We ask at which strain along [001] under uniaxial stress the density of Mn2Fe3Ni3Pt4 (Amm2) reaches 12.704 g/cm³ within 0.010 g/cm³, and answer this with MACE-MPA-0 calculations in MACE 0.3.16. We compute this quantity only at -3, -1.5, 0, +1.5 and +3 %.

At -1.5 %, the calculation yields 12.812 g/cm³. So far the value is too high. The known trend that stretching a crystal usually lowers its density points toward 0 %, and the run there produces 12.751 g/cm³.

The straight line through the two most recent points crosses the target at roughly +1.2 %. Running at +1.5 %, as close as the settings allow, gives 12.701 g/cm³. With this value inside the tolerance around the target of 12.704 g/cm³, the search concludes.